We are looking for a crystal among 12 films that contain titanium whose work function is 3.306 eV, to within 0.080 eV. Each candidate is calculated with PBEsol in VASP, one after the other. For each candidate, the mean nearest-neighbour distance is known from previous calculations, as listed below.

```json
[
  {"candidate": "TiSi(100)", "crystal structure": "–", "film": "10 Å, Si at the surface", "mean nearest-neighbour distance (Å)": 2.44},
  {"candidate": "TiZnPd2(110)", "crystal structure": "P4/mmm", "film": "9.1 Å", "mean nearest-neighbour distance (Å)": 2.60},
  {"candidate": "TiPt3(111)", "crystal structure": "Cu3Au type", "film": "9.0 Å", "mean nearest-neighbour distance (Å)": 2.63},
  {"candidate": "TiWSi(001)", "crystal structure": "–", "film": "7 Å, W at the surface", "mean nearest-neighbour distance (Å)": 2.56},
  {"candidate": "ZrTiNbN3(110)", "crystal structure": "I4mm", "film": "8.8 Å", "mean nearest-neighbour distance (Å)": 2.10},
  {"candidate": "ZrTiSi4(110)", "crystal structure": "C2/m", "film": "10.5 Å", "mean nearest-neighbour distance (Å)": 2.48},
  {"candidate": "TiAl2Co2(110)", "crystal structure": "I4mm", "film": "4.0 Å", "mean nearest-neighbour distance (Å)": 2.37},
  {"candidate": "TiAg3(111)", "crystal structure": "Cu3Au type", "film": "4.7 Å", "mean nearest-neighbour distance (Å)": 2.69},
  {"candidate": "TiSe(001)", "crystal structure": "Pnma", "film": "6.2 Å", "mean nearest-neighbour distance (Å)": 2.52},
  {"candidate": "TiMoN(110)", "crystal structure": "Imma", "film": "5.9 Å", "mean nearest-neighbour distance (Å)": 1.96},
  {"candidate": "Ti8CN3(100)", "crystal structure": "Cmmm", "film": "10.4 Å", "mean nearest-neighbour distance (Å)": 2.04},
  {"candidate": "HfTiN(100)", "crystal structure": "Pmn2_1", "film": "6.2 Å", "mean nearest-neighbour distance (Å)": 2.02}
]
```

We let earlier results guide the search. For films that contain titanium, those with a larger mean nearest-neighbour distance have mostly shown a larger work function.

Our first calculation was for TiZnPd2(110). Its work function is 4.433 eV.

The target lies lower, so we went to a crystal with a smaller mean nearest-neighbour distance: TiAl2Co2(110), at 2.37 Å, which gives 4.490 eV.

For TiAl2Co2(110) the value went the wrong way, which shows that the mean nearest-neighbour distance alone does not decide the outcome. Since the value is too high, we picked HfTiN(100), which has a smaller mean nearest-neighbour distance of 2.02 Å. The result is 3.262 eV.

This crystal meets the target within the tolerance, so no further candidates were needed after three runs.